The question to be answered is which of 10 crystals that contain silver has a formation energy of 0.450 eV/atom, within 0.030 eV/atom. The formation energy is calculated for one candidate at a time with LDA in the unnamed code. For all candidates, the mean atomic mass is known in advance. The values are as follows.

| candidate | mean atomic mass (u) |
|---|---|
| ScAgO2 (P3m1) | 46.21 |
| Mg2AgAu (Heusler) | 88.36 |
| CdAg (P4/mmm) | 110.14 |
| AlAgTe2 (I-42d) | 97.51 |
| NiCu7Ag2Ir2 (Pmm2) | 91.97 |
| AgGaS2 (R3m) | 60.43 |
| Mg4Ag3Au (Im-3m) | 77.22 |
| NiCu7Ag2Pt2 (Pmm2) | 92.45 |
| AgW3 (P2/m) | 164.85 |
| Cu2Ag2PBr (P4mm) | 75.62 |

The selection is guided by earlier results for crystals that contain silver, in which a higher mean atomic mass mostly accompanies a higher formation energy.

The first candidate is NiCu7Ag2Pt2, and its formation energy is found to be -0.009 eV/atom. Since the result falls short of the target, the next candidate should have a higher mean atomic mass. CdAg is chosen (110.14 u), and -0.083 eV/atom is obtained. For CdAg, the value departs from the target instead of approaching it, which shows that the mean atomic mass is not the only factor. The search goes on. As the result is too low, AgW3 is taken next, its mean atomic mass of 164.85 u being higher. The calculation gives 0.439 eV/atom. For AgW3, a value of 0.439 eV/atom is found, which meets the target. The search is therefore complete after three runs.